Using the unnamed code at the r2SCAN+rVV10 level, we looked for a crystal among 11 crystals that contain tantalum whose density is 12.311 g/cm³, within 0.300 g/cm³, one calculation at a time. The mean atomic mass is already known for each candidate:

```
candidate,structure,mean atomic mass (u)
LaScTa2S8,Cm,67
TaWS4,Cm,82
Ta8Nb2B5,C2/m,112
TaPb2BiO6,Pmm2,90
Li2TaNbO6,C2/c,38
Ta2NiP3F3,Cm,63
TaCrN,P4/nmm,82
TaCu3S4,P-43m,62
TaCrO4,I4_1md,49
TaNiGe,P6_3mc,104
SrTaNiAs2,I-4m2,95
```

Earlier results for crystals that contain tantalum suggest that the density is mostly higher where the mean atomic mass is higher, and the search uses this as a guide.

The search starts with Ta2NiP3F3, giving 6.542 g/cm³.

The result is below the target, so we moved to TaNiGe, whose mean atomic mass is higher at 104 u. It gives 12.169 g/cm³.

This is the crystal sought, so the search ends here.